## Finding the pressure at which Zr2Hf2SeS7 (Cm) reaches a given minimum direct gap

We want to find the pressure that brings the minimum direct gap of Zr2Hf2SeS7 (Cm) to 0.82 eV, with a tolerance of 0.03 eV, using mBJ calculations in VASP. The crystal structures used here had been relaxed beforehand with another method, HSE06. Only the settings 0, 2, 4 and 8 GPa are open to calculation, so the search proceeds over this list alone.

The first run, at 0 GPa, gives 1.08 eV.

The first run sat at the very edge of the available settings, and its value came out too high. That leaves only one direction in which to move, so the next run uses 2 GPa. The result is 0.95 eV.

A linear estimate from the last two points puts the target at roughly 4.0 GPa, so the next run is at 4 GPa, the nearest setting we can use. It yields 0.83 eV.

The result lies within the tolerance, and the search for 0.82 eV is complete after three runs.